# Finding the biaxial strain in the (0001) plane at which Sc2GaN3 (P-3m1) reaches a set minimum direct gap

This search looks for the biaxial strain in the (0001) plane that gives Sc2GaN3 (P-3m1) a minimum direct gap of 2.74 eV, within 0.01 eV. All runs use TASK in GPAW 26.7.0. The crystal structures were relaxed beforehand with PBE. The available settings are -2.25, -1.5, -0.75 and 0 %. No others can be run.

First setting 0 %. The value comes out as 2.88 eV.
Run one was at an extreme setting. The value was above the target. Only one direction is left to search. −0.75 % was tried next. Result: 2.82 eV.
Drawing a straight line through the two latest runs points to about −1.75 %. So the next run is at −1.5 %, which gives 2.74 eV.
This is close enough. The search is complete after three runs.